# A target density for GaInAs2 (R3m): search over the share of In replaced by Al

The density of GaInAs2 (R3m) is to be brought to 4.87 g/cm³, within 0.05 g/cm³. The required share of In replaced by Al is found by runs with PBEsol, done in the unnamed code. No settings other than 0, 33.3, 66.7 and 100 % can be used for the runs.

The search is started at 0 %. The result is 5.46 g/cm³. Too high a value was returned by the first run. That run had been made at an extreme setting. For this reason the remaining candidates all lie on one side, and 33.3 % is taken next. The result is 5.18 g/cm³. A straight line through the last two runs reaches the target at about 70 %. The nearest available setting is 66.7 %. It gives 4.86 g/cm³. The target of 4.87 g/cm³ is therefore reached within the tolerance. The search stops here.